# Finding the strain along [100] under uniaxial stress that gives Si2GeO6 (C222) a target volume per atom

We look for the strain along [100] under uniaxial stress at which Si2GeO6 (C222) has a volume per atom of 14.654 Å³, within 0.005 Å³, and run PBEsol calculations in VASP to find it. The data set contains runs at 0, +0.8, +1.6 and +2.4 % only.

The search begins at +1.6 %, which gives 14.723 Å³. So far the result is too high. Because stretching a crystal usually gives it more volume, the next run uses +0.8 % and obtains 14.691 Å³. Drawing a straight line through the last two results, we expect the target at about -0.13 %. The run at 0 %, the nearest option, yields 14.656 Å³. The result is close enough to the target, and no further run is needed.